## Progress on a search of films that contain selenium by electron affinity

Among 11 films that contain selenium, we want one with an electron affinity of 4.600 eV, accepting a deviation of up to 0.050 eV. The candidates are run one by one with PBE in VASP 6.6.1. We did not relax the structures with the same method. They had been relaxed with PBEsol before these calculations. Earlier calculations already give the band gap for every candidate. These values are collected here.

<table>
<tr><th>candidate</th><th>crystal structure</th><th>film</th><th>band gap (eV)</th></tr>
<tr><td>Cu4SeO(110)</td><td>P-43m</td><td>6.6 Å</td><td>0.61</td></tr>
<tr><td>Sb4Te3Se3(110)</td><td>P-1</td><td>7.0 Å</td><td>0.68</td></tr>
<tr><td>Cd3Te2Se(100)</td><td>Imm2</td><td>9.0 Å</td><td>1.47</td></tr>
<tr><td>Ga2Se3(010)</td><td>Cc</td><td>11.7 Å</td><td>1.32</td></tr>
<tr><td>ZnCd2SeS2(010)</td><td>Imm2</td><td>6.1 Å</td><td>1.66</td></tr>
<tr><td>Pb2TeSe(11-20)</td><td>R-3m</td><td>4.4 Å</td><td>1.28</td></tr>
<tr><td>Ge3Sn3Te3SeS2(010)</td><td>Cm</td><td>12.4 Å</td><td>0.68</td></tr>
<tr><td>PdSeS(010)</td><td>P2_12_12_1</td><td>8.6 Å</td><td>0.17</td></tr>
<tr><td>Pb5TeSeS3(11-20)</td><td>R3m</td><td>4.3 Å</td><td>1.55</td></tr>
<tr><td>GePbSeS(100)</td><td>Pmn2_1</td><td>8.0 Å</td><td>0.90</td></tr>
<tr><td>CdHgTeSe(11-20)</td><td>–</td><td>9 Å, Se at the surface</td><td>0.75</td></tr>
</table>

Among films that contain selenium, a larger band gap has mostly gone together with a smaller electron affinity in earlier results. That trend helps decide which candidate to try next.

We started with Pb2TeSe(11-20), which gives 3.409 eV.

Too low. We therefore moved to a smaller band gap and took PdSeS(010), with 0.17 eV. It yields 4.621 eV.

With this value inside the tolerance, the search is complete and this crystal is the answer.